## Adjusting pressure to reach a set mean nearest-neighbour distance in LaScAl2O6 (Imm2)

This search looked for the pressure that brought the mean nearest-neighbour distance of LaScAl2O6 (Imm2) to 1.958 Å, with a tolerance of 0.001 Å, using PBEsol in VASP. The workflow allowed runs at 0, 1.5, 3 and 4.5 GPa and at no other settings.

The first run, at 1.5 GPa, gave 1.953 Å.

The current value was too low, and pressure usually brings the atoms closer together. Accordingly, 0 GPa was chosen as the next setting. Its run gave 1.958 Å. The tolerance was met at this point, and the search ended.